# Finding the biaxial strain in the (100) plane that gives HfTi2NbO8 (Cm) a target mean nearest-neighbour distance

This search asks which biaxial strain in the (100) plane gives HfTi2NbO8 (Cm) a mean nearest-neighbour distance of 1.9346 Å, within 0.0009 Å. The calculations are done with SevenNet-l3i5 in SevenNet. Runs can be done at -1.6, -0.8, 0, +0.8 and +1.6 %, but not at any setting in between or beyond.

The search begins at 0 %, with a result of 1.9303 Å. So far the value is too low. Since stretching a crystal usually moves its atoms apart, the next setting to try is +0.8 %, which gives 1.9346 Å. This result is close enough, so no further runs are needed.